Task: find which of 10 crystals of three elements had a maximum atomic spin moment of 4.46 μB, within 0.20 μB. The maximum atomic spin moment was calculated with PBE+U in VASP 6.6.1, one candidate at a time. For each candidate the volume per atom had been calculated before. The table gives these values.

| candidate | volume per atom (Å³) |
|---|---|
| Cr2Cd4O7 (P6_3/mmc) | 14.37 |
| MnMoO4 (P2/c) | 11.89 |
| Gd3NCl6 (P-1) | 25.22 |
| CoTeO4 (P2_1/c) | 11.59 |
| EuIn3Au3 (Pmmn) | 24.20 |
| Eu2Zn5Sb (Cmcm) | 22.43 |
| Gd2Al12Cu (P4/nbm) | 19.29 |
| GdGaBi2 (I-42d) | 28.55 |
| Gd2Fe5Si8 (P-3m1) | 14.28 |
| Mn2Sb2O7 (Fd-3m) | 12.37 |

The next candidate was chosen using earlier results for crystals of three elements, in which a larger volume per atom mostly came with a larger maximum atomic spin moment.

First candidate: Eu2Zn5Sb. Its maximum atomic spin moment came out as 6.74 μB. To bring the value down toward the target, a smaller volume per atom was tried: Gd2Fe5Si8, at 14.28 Å³, which gave 6.91 μB. Gd2Fe5Si8 went the wrong way, against the rule of thumb. The volume per atom evidently did not decide the result alone. Continued. Result too high. Moved to a smaller volume per atom with MnMoO4 (11.89 Å³): 4.59 μB. The value fell within the tolerance, so the search ended with this crystal.